At what share of Ag replaced by Au does the density of Na2Ag2TeSe (P4mm) come to 6.51 g/cm³, within 0.10 g/cm³? This is settled by calculations with UPET 0.3.1 using PET-MAD-S 1.6. Because runs can be performed only at 0, 25, 50 and 100 %, the discussion that follows is confined to these settings.

The opening run is made at 100 % and returns 7.57 g/cm³. A value that is too high at the very end of the range leaves only the settings on one side to be tried, and the search accordingly moved to 50 %, where the result was 6.50 g/cm³. Since this meets the target of 6.51 g/cm³ within the tolerance, the search ended here, having required two runs in all.